**Search over shear strain between [001] and [110] for a target minimum direct gap of SrSe (rock salt)**

It is to be determined at which shear strain between [001] and [110] the minimum direct gap of SrSe (rock salt) is 2.747 eV, with a tolerance of 0.004 eV. LDA calculations in SIESTA are used for this. Only the settings 0, +1.2, +2.4 and +3.6 % are available for the runs.

A first run was made at +2.4 %, giving 2.717 eV. As the value is too low and the direction could not yet be judged, a second run was carried out at 0 %. A value of 2.773 eV was obtained. A straight line through the last two runs reaches the target at about +1.1 %. The nearest available setting, +1.2 %, was run next and gave 2.745 eV. The result lies within the tolerance of the target, and no further runs are made. In total, three runs were required.